We search 12 crystals of two elements for one with a longitudinal speed of sound of 6.32 km/s (to within 0.10 km/s), calculating candidates one by one with optB86b-vdW in VASP 6.6.1.

The table below gives the known mean atomic mass of every candidate.

```
candidate,mean atomic mass (u)
FeNi3 (Cu3Au type),58
MgO (wurtzite),20
SnBi (rock salt),164
NbGe (rock salt),83
HfGe (rock salt),126
AlRh7 (Fm-3m),93
ScGa3 (Cu3Au type),64
ScN (zinc blende),29
SiC (zinc blende),20
FePt3 (Cu3Au type),160
ScSi3 (Cu3Au type),32
Al2Cu (antifluorite),39
```

For crystals of two elements, earlier results suggest that the longitudinal speed of sound is mostly lower where the mean atomic mass is higher, and the search follows this trend.

MgO comes first, and its longitudinal speed of sound is 7.89 km/s. The result is above the target. Next is FeNi3, with a higher mean atomic mass of 58 u, giving 6.24 km/s. This crystal fits the search, and no further candidates need to be checked.